For SrCuTeF (P4/nmm), the strain along [100] under uniaxial stress is sought that brings the transverse strain to 0.45 %, within 0.08 %, using PBEsol calculations in the unnamed code. Only the settings -2.4, -1.2, +1.2 and +2.4 % can be computed.

A first calculation at -2.4 % returns 0.82 %. The value so far is too high. Since a crystal that is stretched in one direction usually shrinks across it, the next run uses -1.2 %, which gives 0.41 %. This matches the target within the tolerance. The search ends here, after two runs. Exactly 0.45 % would follow at about -1.32 %, by interpolation between the runs.